At what biaxial strain in the (001) plane does the minimum direct gap of GePb5O8 (P-1) come to 2.316 eV, within 0.010 eV? Calculations with rev-vdW-DF2 in Quantum ESPRESSO 7.5 answer this. Values exist only at -2, -1, 0, +1 and +2 %, with no intermediate settings.

A first calculation at +1 % yields 2.121 eV. This is too low, and the direction is not yet known, so a second run is made at 0 %, giving 2.194 eV. A linear estimate places the target at about -1.7 %. The run at the nearest setting, -2 %, yields 2.315 eV. The result matches the target of 2.316 eV within the tolerance, so the search ends after three runs.